Searching among crystals that contain carbon for a prescribed elastic constant C33

The question here is which of 13 crystals that contain carbon has an elastic constant C33 of 776 GPa, within 20 GPa. The elastic constant C33 is calculated with PBEsol in the unnamed plane-wave code, for one candidate at a time.

Previous calculations have already established the volume per atom of the candidates, and these values are listed here.

```
candidate	structure	volume per atom (Å³)
Hf2TaC3	I4/mmm	11.739
Ge2Sn3C	P3m1	24.143
HfWC	P3m1	13.780
HfNbWC3	P3m1	11.073
Nb3Al3C5	P6_3/mmc	11.054
CrMo3C2N2	P-6m2	9.530
Zr2Hf2C	P4/mmm	18.740
Ta2W2CN3	P3m1	10.434
NbVC	P3m1	12.250
TiNb2CN2	P-6m2	10.504
NbWSi2C4	P3m1	11.725
MgZn3C4N8	R-3m	10.570
NbSiC2	R3m	12.144
```

Earlier results for crystals that contain carbon show that those with a larger volume per atom mostly have a lower elastic constant C33. This guides the choice among the candidates.

A first calculation, for NbSiC2, gives 386 GPa. The value is below the target, and the next candidate is therefore CrMo3C2N2, whose volume per atom of 9.530 Å³ is smaller. Its result is 866 GPa. A straight line through the last two results puts the target at a volume per atom of about 10.020 Å³. Of the candidates left, Ta2W2CN3 comes nearest, with 10.434 Å³, and it gives 814 GPa. A linear estimate through the last two points gives a volume per atom of about 11.095 Å³ for the target. The remaining candidate closest to this is HfNbWC3, with 11.073 Å³, and the calculation gives 539 GPa. Being too low, this points towards a smaller volume per atom. The candidate TiNb2CN2, with a volume per atom of 10.504 Å³, gives 786 GPa. The value lies within the tolerance, so this is the crystal the search was meant to find.